Target for YVCoAu (Amm2): Fermi velocity of 2.304 ×10⁵ m/s, tolerance 0.004 ×10⁵ m/s. The setting varied is pressure. Calculations use PBEsol in GPAW 26.7.0. These calculations start from structures relaxed with PBE. Only 0, 2.5, 5 and 10 GPa are open for calculation.

At 0 GPa the result is 2.314 ×10⁵ m/s. Too high on the first run, which already used an extreme setting. The search can only continue on the opposite side. 2.5 GPa gives 2.303 ×10⁵ m/s. That meets the target of 2.304 ×10⁵ m/s within tolerance. Search closed after two runs. An interpolation puts exactly 2.304 ×10⁵ m/s at roughly 2.27 GPa.